You want to know what pressure brings the volume per atom of TiWGe (P-62m) to 15.226 Å³, give or take 0.040 Å³. I find out with PBEsol in GPAW. I can run the calculations at 0, 3, 6 and 12 GPa and at no other settings.

At 0 GPa, the first run comes out at 15.454 Å³. So far the value comes out too high. I choose 6 GPa next because pressure lowers the volume per atom, and it gives 15.020 Å³. Drawing a straight line through the last two results, I expect the target near 3.2 GPa. I run the nearest available setting, 3 GPa, and get 15.229 Å³. This meets the target 15.226 Å³ within the tolerance, so no further runs are needed.